The search concerns 10 crystals of space group I4mm, of which one with a mean nearest-neighbour distance of 2.1337 Å (within 0.0100 Å) is wanted. Each mean nearest-neighbour distance is calculated separately with PET-OMat-S in UPET 0.3.1. Each candidate is listed below with its mean atomic mass, known in advance.

```
candidate  mean atomic mass (u)
NbWMoSi6                   60.1
NaPtGe3                    87.2
KNaNiF4                    28.1
AlCoRu                     62.3
ZrHfIn6                   119.8
CeCo2GeSn                  89.9
CoNiPd                     74.7
Al3NiRu                    48.1
LaRhGe3                    91.9
Zr2HfCN2                   66.8
```

For crystals of space group I4mm, a higher mean atomic mass has mostly been found together with a larger mean nearest-neighbour distance. The next candidate is chosen on this basis.

The first candidate is Al3NiRu, for which a mean nearest-neighbour distance of 2.5310 Å is obtained.

Since the target has been exceeded, KNaNiF4 is chosen for its lower mean atomic mass of 28.1 u, and it gives 2.1357 Å.

The target is met by this crystal, so no further candidates are examined.